### Pb3SeS2 (I4/mmm): setting the band gap with the biaxial strain in the (001) plane

Using WC in Quantum ESPRESSO, we look for the biaxial strain in the (001) plane that brings the band gap of Pb3SeS2 (I4/mmm) to 0.436 eV, with a tolerance of 0.006 eV. All calculations start from crystal structures relaxed with PBE. The available settings are limited to 0, +0.8, +1.6 and +2.4 %.

Our first try is at 0 %, which gives 0.327 eV.

The value from the first run, made at one end of the range of settings, is too low. The remaining candidates all lie on one side of it. Taking +0.8 % next, we get 0.370 eV.

A straight line through the last two runs reaches the target at about +2.03 %. The nearest setting available is +2.4 %, which gives 0.439 eV.

That is within the tolerance, so the search ends here.